### A worked search through crystals of four elements for a given median optical transition energy

The task is to find which of 11 crystals of four elements has a median optical transition energy of 6.449 eV, within 0.100 eV. For this, the median optical transition energy of one candidate after another is calculated with r2SCAN, using VASP 6.6.1.

For each candidate, the minimum direct gap has been calculated before. The values are as follows.

```
candidate   structure  minimum direct gap (eV)
Sr2ZrSnO6      P4/mmm                    3.750
ZnCu2GeS4       I-42m                    0.790
ScAg2SbS4        P2/m                    1.264
AlGaTeS2         Imm2                    2.509
AlGaCu2Se4        I-4                    0.989
BaTa2Bi2O9     I4/mmm                    2.929
ZrSnPb2O6      P4/mmm                    2.962
ScInC3N6           Cm                    2.331
Ta2PbBi2O9     I4/mmm                    3.181
CaAu2SiS4        I222                    2.378
TaNbIn2O8          P2                    4.057
```

Earlier results for crystals of four elements show that those with a larger minimum direct gap mostly have a higher median optical transition energy. This is used to guide the choice of the next candidate. The search is started with AlGaCu2Se4. Its median optical transition energy comes out as 5.031 eV. This result is too low, so a crystal with a larger minimum direct gap is chosen next: CaAu2SiS4, whose minimum direct gap is 2.378 eV. It gives 6.035 eV. A straight line through the last two results puts the target at a minimum direct gap of about 2.951 eV. Of the remaining candidates, ZrSnPb2O6 comes nearest, with 2.962 eV, and gives 6.475 eV. This result lies within the tolerance, and the search among the crystals is stopped here after three runs.